The ionisation energy of films that contain gallium and the search for a target value

Which of 10 films that contain gallium has an ionisation energy of 5.213 eV, within 0.040 eV? The ionisation energy is calculated with PBEsol in GPAW, one candidate at a time. The table lists the band gap for each candidate, taken from earlier calculations.

| candidate | crystal structure | film | band gap (eV) |
|---|---|---|---|
| Al4GaAs5(010) | Cm | 4.0 Å | 1.778 |
| Ga4SbAs3(010) | Cm | 8.2 Å | 1.160 |
| GaAgAsBr(010) | Cc | 4.2 Å | 2.143 |
| Ga3Sb2As(100) | Imm2 | 8.4 Å | 0.704 |
| GaCuS2(110) | I-42d | 5.6 Å | 0.858 |
| GaBSb2(11-20) | R3m | 8.0 Å | 0.297 |
| GaInP2(11-20) | R3m | 6.0 Å | 0.479 |
| GaInBiAs(11-20) | R3m | 8.8 Å | 0.580 |
| Ga2SeS(100) | Pmn2_1 | 5.6 Å | 0.328 |
| GaAlN2(11-20) | R3m | 6.3 Å | 2.100 |

Within films that contain gallium, band gap and ionisation energy mostly rise together in earlier results, with a larger band gap giving a higher ionisation energy. This guides which candidate comes next.

The first candidate is GaBSb2(11-20), and its ionisation energy comes out as 4.682 eV. Too low, so the search moves to a larger band gap. Ga4SbAs3(010), at 1.160 eV, gives 5.070 eV. The value falls short, so the next candidate has a larger band gap: GaAlN2(11-20) (2.100 eV), giving 5.859 eV. Too high, so the search moves to a smaller band gap. Al4GaAs5(010), at 1.778 eV, gives 5.582 eV. After four runs, the search ends without a match. The results and the search rule point to a band gap between 1.160 eV and 1.778 eV, and none of the remaining untried candidates lies in that range. The closest was Ga4SbAs3(010), with 5.070 eV.